The aim is to find the pressure at which LuAl2BiO6 (P4/mmm) has a change in volume per atom of -4.395 %, within 0.200 %. The change in volume per atom is calculated with PBE in Quantum ESPRESSO 7.5. The settings at which a run can be performed are 2.5, 5, 7.5 and 10 GPa, and no intermediate values are available.

Starting point: 2.5 GPa, with a result of -1.232 %. The first run used the outermost setting and gave a value that is too high. Only settings on one side remain, so the next run uses 7.5 GPa. It gives -3.479 %. A straight line through the last two runs reaches the target at about 9.5 GPa. The nearest available setting is 10 GPa, which gives -4.521 %. The run at 10 GPa gives -4.521 %, which meets the target of -4.395 %. The search is complete after three runs.